Among 12 crystals of three elements, we look for one whose maximum zone-centre phonon frequency without LO shift is 308 cm⁻¹, to within 20 cm⁻¹. Each candidate is calculated separately with SevenNet-0, using SevenNet.

For reference, we list the mean nearest-neighbour distance of each candidate. These values come from earlier calculations.

| candidate | structure | mean nearest-neighbour distance (Å) |
|---|---|---|
| Nb2VW3 | Cmmm | 2.6752 |
| YAuAs2 | P4/nmm | 2.8585 |
| ZrSiC2 | Cm | 1.9920 |
| InCu4Au | F-43m | 2.6222 |
| Fe2Co5Pt3 | P3m1 | 2.4979 |
| Hf5TaN6 | Amm2 | 2.2523 |
| Mn5Ni4Pt | P4/mmm | 2.5411 |
| Ga2Pt8Te | P4/mmm | 2.7576 |
| NbPO4 | Cmcm | 1.6414 |
| MnFe3Co2 | P-3m1 | 2.3768 |
| Zr3Hf2O10 | C2/m | 2.2048 |
| Sc3C2Cl | P-3m1 | 2.3400 |

The choice is guided by what earlier results show for crystals of three elements. Within this group, a larger mean nearest-neighbour distance mostly comes with a lower maximum zone-centre phonon frequency without LO shift.

For Mn5Ni4Pt, the first crystal we calculate, the maximum zone-centre phonon frequency without LO shift is 233 cm⁻¹.

Since the value is too low, the next candidate should have a smaller mean nearest-neighbour distance. We take Fe2Co5Pt3, with 2.4979 Å, which gives 313 cm⁻¹.

This is close enough to the target, so we have found the crystal in question.